Adjusting number of layers to reach a given electron affinity in MoSe2 (P6_3/mmc)

This search finds the number of layers for which MoSe2 (P6_3/mmc) reaches an electron affinity of 4.185 eV, with a tolerance of 0.020 eV. Runs use rVV10 in VASP 6.6.1. Geometries come from an earlier relaxation with PBE+D3(BJ). Only the following settings are available for runs: 1, 2, 3 and 5 layers.

Starting at 5 layers gives 4.255 eV. The first run already used a setting at the end of the range, and its value came out too high. That leaves only the settings on one side of it, so the next run uses 2 layers. It gives 4.095 eV. Next is 3 layers, between 2 layers and 5 layers, which bracket the target. It gives 4.188 eV. The result lies within the tolerance, and no further runs are needed.